# Adjusting pressure to reach a specified Drude plasma energy in K (bcc)

The aim is to find the pressure at which K (bcc) has a Drude plasma energy of 4.2 eV, within 0.1 eV. Each run is a PBE calculation in GPAW 26.7.0. No settings other than 0, 1, 2, 3 and 4 GPa can be run.

Run 1, at 4 GPa: 4.8 eV. Because the first run sat at the edge of the range and its value was too high, the search can only move in one direction. 3 GPa is next and yields 4.7 eV. Still short of the target in the same direction, so the next run is at 2 GPa. It gives 4.6 eV. The last step went in the right direction but not far enough. The next run, at 1 GPa, goes further and gives 4.5 eV. The direction was right, but the step was too short. Continuing to 0 GPa gives 4.2 eV. This matches the target within tolerance. Five runs in total.